**Debye temperature of InN (wurtzite) as a function of share of In replaced by Ga**

The share of In replaced by Ga at which InN (wurtzite) has a Debye temperature of 429 K (tolerance 10 K) is determined from a series of PET-OMAD-S calculations with UPET. Calculations are available only at 0, 25, 50, 75 and 100 %.

At 25 %, the calculation yields 401 K. The value falls short of the target. One run does not show which way to go, so the next is at 0 %, giving 355 K. A straight line through the last two results puts the target near 40 %. At 50 %, the nearest setting available, the value is 458 K. No available setting reaches 429 K within the tolerance. The two results that enclose it come from the neighbouring settings 25 % and 50 %. 25 % is the closer one, with 401 K. Linear interpolation places the target at about 37 %.